**Finding the pressure that gives FeNi3Si2 (P-3m1) a target maximum atomic spin moment**

Target: a maximum atomic spin moment of 1.26 μB ± 0.03 μB for FeNi3Si2 (P-3m1). The setting varied is pressure, and each run is a PBE calculation in SIESTA. The available settings are limited to 0, 3, 6 and 12 GPa.

A first calculation at 3 GPa returns 1.19 μB. This is too low, and a single run does not show which direction to take, so a second run is made at 12 GPa. It gives 0.87 μB. On a straight-line estimate the target falls at about 1.0 GPa, so the next run is at the nearest setting, 0 GPa. It gives 1.32 μB. The search ends without a match. The target of 1.26 μB lies between the results for 0 GPa and 3 GPa, which are neighbours among the available settings, yet both are outside the tolerance. 0 GPa comes closest with 1.32 μB. Interpolating linearly gives roughly 1.4 GPa.

Each run mentioned above appears in the table that follows, listed in the order in which it was carried out.

| pressure (GPa) | max. spin moment of an atom (μB) |
|---|---|
| 3 | 1.19 |
| 12 | 0.87 |
| 0 | 1.32 |